To find out which strain along [100] under uniaxial stress brought the volume per atom of NbWO4 (Cmmm) to 11.254 Å³ (within 0.007 Å³), I did a series of calculations in the unnamed plane-wave code with r2SCAN. Runs were possible at -2.4, -1.6, -0.8 and 0 % and at no other settings.

I started at -1.6 %, which gave 11.297 Å³. Since stretching a crystal usually gives it more volume and the current value was too high, the next run went to -2.4 %. That run gave 11.250 Å³. Since that was close enough to 11.254 Å³, no further runs were needed. An interpolation between the calculated points gave about -2.332 % for exactly 11.254 Å³.